Finding a crystal with a chosen surface energy among films that contain gallium

Which of 13 films that contain gallium has a surface energy of 1.113 J/m², within 0.020 J/m²? We calculate the surface energy with MACE-MPA-0+D3(BJ) in MACE, one candidate at a time. Earlier calculations give us a starting point: the mean nearest-neighbour distance of each candidate, shown in the table below.

| candidate | crystal structure | film | mean nearest-neighbour distance (Å) |
|---|---|---|---|
| GaAlAs2(11-20) | P3m1 | 10.1 Å | 2.4398 |
| Al4GaSb5(010) | Imm2 | 10.9 Å | 2.6381 |
| GaInP2(100) | Pmn2_1 | 8.0 Å | 2.3858 |
| GaSb(10-10) | wurtzite | 15.2 Å | 2.6316 |
| GaInSb2(11-20) | R3m | 8.9 Å | 2.6947 |
| Ga2In3As3P2(11-20) | R3m | 4.2 Å | 2.4450 |
| Al3GaSbAs3(010) | Cm | 10.2 Å | 2.4583 |
| Sc2GaInO6(10-10) | P-3m1 | 11.7 Å | 2.0333 |
| GaPO4(100) | I-4 | 9.9 Å | 1.5945 |
| GaIn2AsP2(100) | Imm2 | 8.3 Å | 2.4318 |
| GaN(10-10) | wurtzite | 11.0 Å | 1.8969 |
| GaIn4As5(11-20) | R3m | 6.4 Å | 2.5742 |
| Al4GaP5(100) | I-4m2 | 7.8 Å | 2.3246 |

Earlier results for films that contain gallium show that those with a larger mean nearest-neighbour distance mostly have a lower surface energy. We use this to guide the choice among the candidates.

First up is GaIn2AsP2(100). Its surface energy is 0.765 J/m². That is too low, so next we take a crystal with a smaller mean nearest-neighbour distance: Sc2GaInO6(10-10), whose mean nearest-neighbour distance is 2.0333 Å. It gives 1.103 J/m². This is the crystal that meets the target, found after two runs.